Problem: which of 11 crystals that contain antimony has a bulk modulus of 45 GPa within 1 GPa? The bulk modulus is calculated one candidate at a time with PET-OMAD-S in UPET. The table lists the mean nearest-neighbour distance of each candidate as obtained in earlier calculations.

| candidate | structure | mean nearest-neighbour distance (Å) |
|---|---|---|
| Al2GaIn2SbAs4 | Cm | 2.5079 |
| Al3GaSb3As | R3m | 2.5569 |
| Al3Ga3Sb2As2P2 | Pc | 2.4378 |
| InNiSb | half-Heusler | 2.6848 |
| Ga6SbAs2P3 | P3m1 | 2.4012 |
| Al2Ga2In4Sb5As3 | Pm | 2.6088 |
| Al2In4SbP5 | Pm | 2.4655 |
| Ga5Sb4As | R3m | 2.5842 |
| Al2InSb3 | Imm2 | 2.6869 |
| Al3Ga2Sb2As3 | Cm | 2.4959 |
| In4SbAs3 | P-43m | 2.6713 |

Rule from earlier results, limited to crystals that contain antimony: a larger mean nearest-neighbour distance mostly goes with a lower bulk modulus. This rule guides the choice.

Run 1: Ga5Sb4As, 51 GPa. Too high. Next: In4SbAs3, with a larger mean nearest-neighbour distance (2.6713 Å). Result: 52 GPa. Deviation: the result for In4SbAs3 lies further from the target, although its mean nearest-neighbour distance suggested otherwise. The mean nearest-neighbour distance is not decisive by itself. The search is continued. Since the value lies above the target, Al2InSb3 is chosen for its larger mean nearest-neighbour distance of 2.6869 Å. It yields 45 GPa. This is the crystal sought. The search is complete after three runs.